At what pressure does the mean nearest-neighbour distance of LaTaP2Cl2 (R-3m) come to 2.581 Å (within 0.002 Å)? To find out, we ran r2SCAN calculations in the unnamed plane-wave code. Only a fixed set of settings is available for runs, namely 0, 2, 4 and 6 GPa.

Starting at 0 GPa, we get 2.597 Å. Given that pressure usually brings the atoms closer together, and with the last value too high, the search moves on to 2 GPa. That run gives 2.581 Å. That lands within the tolerance, so we are done after two runs.